The question here is at which strain along [001] under uniaxial stress the volume per atom of MnCoNi6 (P4/mmm) reaches 11.177 Å³, within 0.009 Å³, and calculations with PET-OMat-S in UPET are used to answer it. At our disposal are runs at the settings -3, -1.5, 0, +1.5 and +3 % and at no others, and it is within this set that the answer has to be found.

The search opens with a run at +1.5 %, which gives 11.120 Å³.

It is known that stretching a crystal usually gives it more volume. With the current value too low, this fixes the side on which the search must continue, and the run with +3 % returned 11.175 Å³. The value is within the tolerance, so the search stops at this point.